## Search of crystals that contain vanadium for a wanted formation energy

For 10 crystals that contain vanadium, the aim was to find one with a formation energy of -0.41 eV/atom, within 0.04 eV/atom. The formation energy was obtained one candidate at a time, with PBE in GPAW 26.7.0.

Known values of the mean atomic mass for all candidates are listed below.

```
candidate,mean atomic mass (u)
VWGe2 (Pmm2),95
V2RuW (Heusler),97
ZrV3Si4 (Pm),45
V2Pd4Si3 (Amm2),68
YHf2V (Pmm2),124
Ta2NbVO10 (Pm),48
TiVMn (Imma),51
HfTaV4 (R-3m),94
HfVCN (R3m),64
V3Pt (Pm-3n),87
```

In the search, use was made of earlier results for crystals that contain vanadium, which show that a higher formation energy is mostly found together with a higher mean atomic mass.

The search was started with VWGe2, which gave 0.04 eV/atom.

Too high a result was obtained, and the next candidate, V3Pt, was picked for its lower mean atomic mass of 87 u. Its result is -0.42 eV/atom.

The tolerance is met, so this is the crystal that was being looked for.